To find the pressure at which ZrGeO4 (I-4m2) has an electronic permittivity of 4.356 (within 0.004), I ran a series of PBEsol calculations in VASP 6.6.1. The available settings are limited to 0, 2, 4, 6 and 8 GPa, so the answer has to be taken from among these.

At 4 GPa, the calculation gives 4.377. That is too high, and a single run does not show which way to go, so the next run was at 2 GPa. It gave 4.399. Linearly, the target would be reached at about 5.9 GPa. The nearest setting available is 6 GPa, and it yields 4.358. This meets the target within the tolerance. The search is complete after three runs.